## Finding the biaxial strain in the (0001) plane at which SiGe2Pb (P3m1) reaches a target in-plane stress

At which biaxial strain in the (0001) plane does the in-plane stress of SiGe2Pb (P3m1) come to -1.707 GPa, within 0.200 GPa? This is determined with PET-MAD-S 1.6 in UPET. Computations were restricted to -1.5, -0.75, +0.75 and +1.5 %.

The calculation at +0.75 % comes first and gives 0.849 GPa.
The value so far is too high. Since more stretching needs more tensile stress, the next setting is -0.75 %, which gives -0.871 GPa.
A linear estimate from the last two runs puts the target at about -1.48 %. The nearest setting available is -1.5 %, which gives -1.763 GPa.
This lies within tolerance, so the search stops after three runs.